In this section I look among 12 crystals that contain copper for one whose formation energy is 0.342 eV/atom, to within 0.040 eV/atom. Each candidate was calculated in turn with PBEsol, using VASP. The table below gives the mean atomic mass of every candidate, which was known before the search began.

```
candidate,mean atomic mass (u)
Cs2CuPbBr6 (Fm-3m),101.60
ZnCu5O6 (P-3m1),39.93
CdCu5 (P6/mmm),71.69
Co2Cu3AgBi2 (R3m),104.29
CuPtMo2 (Pmm2),112.63
CoCu4Ag (R-3m),70.16
ZrCu (CsCl type),77.39
YAlCu (P-62m),59.81
Al8Co3Ni2Cu3 (Pmm2),43.79
Cu6HS2Cl (C2),48.19
Al4NiCu3 (P4/mmm),44.66
InCuSn2 (P-6m2),103.95
```

To choose among the candidates, I rely on a trend seen in earlier results for crystals that contain copper: where the mean atomic mass is higher, the formation energy is mostly higher as well. The first candidate is Al8Co3Ni2Cu3, with a formation energy of -0.489 eV/atom. As the value is too low, I went on to Cs2CuPbBr6, whose mean atomic mass of 101.60 u is higher. The calculation gives -1.236 eV/atom. The result for Cs2CuPbBr6 moved away from the target, contrary to the rule of thumb, so the mean atomic mass is evidently not all that matters. I continue the search nonetheless. As the value is too low, I went on to Co2Cu3AgBi2, whose mean atomic mass of 104.29 u is higher. The calculation gives 0.341 eV/atom. The search is over: this is the crystal that meets the target of 0.342 eV/atom.